We seek, among 13 crystals that contain nickel, a crystal with a formation energy of -0.37 eV/atom. A deviation of 0.05 eV/atom is accepted. Each candidate is calculated separately with PBEsol, using SIESTA.

We begin with known results. Earlier calculations provide the mean nearest-neighbour distance of each candidate, as listed below.

```
candidate      structure  mean nearest-neighbour distance (Å)
NiBiO3              R-3c                                 2.02
NiS                  R3m                                 2.22
Ni3Sn         Cu3Au type                                 2.61
ZrNi2PtSi4            Pm                                 2.37
Li2CoNiO4           Imma                                 1.95
Fe2NiCu               Cm                                 2.47
Hf2CoNi2Si4         Imm2                                 2.38
Mn5Co4Ni          P4/mmm                                 2.44
Zn4Ni2PdPt          Pmmm                                 2.53
FeCoNi              P3m1                                 2.46
Ta2CoNi             Pmmm                                 2.66
Ni2CuO3             C2/m                                 2.00
Sr3Zr3Co2Ni2          Cm                                 2.57
```

Earlier results suggest a rule that holds for crystals that contain nickel. Where the mean nearest-neighbour distance is larger, the formation energy is mostly higher as well. We follow this rule in choosing candidates.

We begin with Ni2CuO3. The result is -0.67 eV/atom. The result lies below the target. We therefore turn to a crystal with a larger mean nearest-neighbour distance: NiS, at 2.22 Å. Its value is -0.52 eV/atom. The last two results define a straight line. It reaches the target at a mean nearest-neighbour distance of about 2.44 Å. Among those left, Mn5Co4Ni is closest, at 2.44 Å, and gives 0.01 eV/atom. The value is too high. A smaller mean nearest-neighbour distance is called for, so ZrNi2PtSi4 comes next (2.37 Å). The result is -0.54 eV/atom. On a linear estimate, the target corresponds to a mean nearest-neighbour distance of about 2.39 Å. The nearest remaining candidate is Hf2CoNi2Si4, with a mean nearest-neighbour distance of 2.38 Å. It yields -0.35 eV/atom. The search is complete after five runs. This is the crystal sought.